Determination of the biaxial strain in the (0001) plane that gives In2Au3 (P-3m1) a specified volume per atom

The question considered here is the biaxial strain in the (0001) plane at which In2Au3 (P-3m1) attains a volume per atom of 21.544 Å³, with a tolerance of 0.050 Å³. Calculations with PET-MAD-S 1.6, carried out in UPET 0.3.1, are used to answer it. Calculations are available only at -2.4, -1.2, 0, +1.2 and +2.4 %.

At −2.4 %, the starting point, the calculation gives 20.949 Å³. Because stretching a crystal usually gives it more volume, a value that is too low points to 0 % as the next setting. This run gives 21.316 Å³. On a linear estimate from the last two points, the target would be met at about +1.5 %. A run at +1.2 %, the nearest setting available, gives 21.570 Å³. This is within the tolerance of the target, and the search ends here.

A complete list of the runs, in the order in which they were made, is given in the table below.

| strain (%) | volume per atom (Å³) |
|---|---|
| −2.4 | 20.949 |
| 0 | 21.316 |
| 1.2 | 21.570 |